A screen of crystals of two elements by density

Here the question is which of 9 crystals of two elements gives a density of 4.00 g/cm³. A deviation of 0.20 g/cm³ is allowed. The density is calculated candidate by candidate, using MACE-MPA-0 in MACE 0.3.16. No calculation is needed for the mean atomic mass. It is known for every candidate, as listed.

```json
[
  {"candidate": "Ta2Mo3", "structure": "Fmmm", "mean atomic mass (u)": 130},
  {"candidate": "GeF2", "structure": "Pnma", "mean atomic mass (u)": 37},
  {"candidate": "NiCu4", "structure": "C2/m", "mean atomic mass (u)": 63},
  {"candidate": "CsF", "structure": "rock salt", "mean atomic mass (u)": 76},
  {"candidate": "FeNi2", "structure": "I4/mmm", "mean atomic mass (u)": 58},
  {"candidate": "RuSi2", "structure": "fluorite", "mean atomic mass (u)": 52},
  {"candidate": "ErP2", "structure": "P6/mmm", "mean atomic mass (u)": 76},
  {"candidate": "Cr3Mo", "structure": "Fm-3m", "mean atomic mass (u)": 63},
  {"candidate": "GaNi2", "structure": "P6/mmm", "mean atomic mass (u)": 62}
]
```

For crystals of two elements, earlier results link two properties. When the mean atomic mass is higher, the density is mostly higher. The search follows this trend.

The first calculation is for Ta2Mo3. It gives a density of 12.91 g/cm³. Too high. The next candidate needs a lower mean atomic mass. That is GeF2, at 37 u. Its result is 3.34 g/cm³. A straight line through the last two results puts the target at a mean atomic mass of about 43 u. Among the crystals left, RuSi2 comes nearest, at 52 u. It gives 5.70 g/cm³. In all, three runs were made. None of them gave the wanted crystal. By the rule that guided the search, its mean atomic mass should be between 37 u and 52 u. No untried candidate has a mean atomic mass in that range. The closest value, 3.34 g/cm³, was found for GeF2.